### Selection by Debye temperature from crystals of space group P4/mmm

Which of 10 crystals of space group P4/mmm has a Debye temperature of 378.4 K, within 10.0 K? Debye temperature is calculated for one candidate at a time with r2SCAN in the unnamed code. The mean nearest-neighbour distance of each candidate is known from earlier calculations:

| candidate | mean nearest-neighbour distance (Å) |
|---|---|
| CoRuMo2 | 2.640 |
| TaVW2 | 2.732 |
| ZrHfN2 | 2.277 |
| BaCaSn2O6 | 2.191 |
| Sr2GaSbO6 | 2.091 |
| MgZnO2 | 2.117 |
| HfZn2Ga | 2.797 |
| AcLa | 3.851 |
| Al6Co3PtRu2 | 2.508 |
| NiAgIr2 | 2.661 |

Among crystals of space group P4/mmm, a larger mean nearest-neighbour distance has mostly gone with a lower Debye temperature in earlier results, and the search uses this. Candidate 1: Sr2GaSbO6, result 588.0 K. Since the value is above the target, TaVW2 is chosen for its larger mean nearest-neighbour distance (2.732 Å). Result: 278.4 K. A straight line through the last two results puts the target at a mean nearest-neighbour distance of about 2.525 Å. Of the candidates left, Al6Co3PtRu2 comes nearest, at 2.508 Å, and it gives 533.0 K. Linear estimate from the last two results: mean nearest-neighbour distance ≈ 2.644 Å. Nearest remaining candidate: CoRuMo2 (2.640 Å), result 473.5 K. The result exceeds the target. The next choice, NiAgIr2, has a larger mean nearest-neighbour distance of 2.661 Å and gives 321.9 K. No untried candidate has a mean nearest-neighbour distance in the interval from 2.640 Å to 2.661 Å, which is where the results so far and the search rule place the wanted crystal. The search therefore ended without finding it. The closest result was 321.9 K, obtained for NiAgIr2.